## Setting pressure to reach a chosen mean nearest-neighbour distance in InAg2 (P6_3/mmc)

At which pressure does the mean nearest-neighbour distance of InAg2 (P6_3/mmc) reach 2.75 Å, within 0.01 Å? This is determined here through PBE calculations in VASP. Calculations are available only at the following settings: 0, 2.5, 5 and 10 GPa.

The run at 0 GPa returns 2.84 Å. At this stage the result is too high. It is known that pressure usually brings the atoms closer together. The search therefore moves to 5 GPa, where the value is 2.78 Å. Moving further in the same direction, the next run is made at 10 GPa, with the result 2.74 Å. With this result inside the tolerance, the search stops. By interpolation, a value of precisely 2.75 Å corresponds to roughly 8.75 GPa.